This section asks one question. What strain along [110] under uniaxial stress gives Sc6InSnC2 (Fm-3m) a volume per atom of 18.70 Å³, within 0.03 Å³? Runs with MACE-MPA-0 in MACE settle it. Only the settings -2, -1, 0, +1 and +2 % are available for runs.

The search begins at +2 %, with a result of 18.83 Å³. The current result is too high. Because stretching a crystal usually gives it more volume, the search turned to 0 %, which gave 18.58 Å³. Drawing a straight line through the last two results gives about +1.0 %. The run at +1 %, the nearest setting, yields 18.71 Å³. This meets the target of 18.70 Å³ within the tolerance. The search ends after three runs.